This search looks for the strain along [0001] under uniaxial stress at which Zr4Al3C6 (P6_3/mmc) reaches a mean nearest-neighbour distance of 2.162 Å, within 0.001 Å. I ran the calculations with r2SCAN in VASP 6.6.1. I can only run calculations at the following settings: -3, -1.5, 0, +1.5 and +3 %.

At 0 %, the first result was 2.169 Å. The value so far is too high. Since stretching a crystal usually moves its atoms apart, I moved to -3 %, which gave 2.156 Å. A straight line through the last two runs reaches the target at about -1.6 %. The nearest available setting is -1.5 %, which gave 2.162 Å. The result lies within the tolerance of the target, so no further runs are needed.

Below I list the complete set of runs described so far, ordered as they were made.

```json
[
  {"strain (%)": 0, "mean nearest-neighbour distance (Å)": 2.169},
  {"strain (%)": -3, "mean nearest-neighbour distance (Å)": 2.156},
  {"strain (%)": -1.5, "mean nearest-neighbour distance (Å)": 2.162}
]
```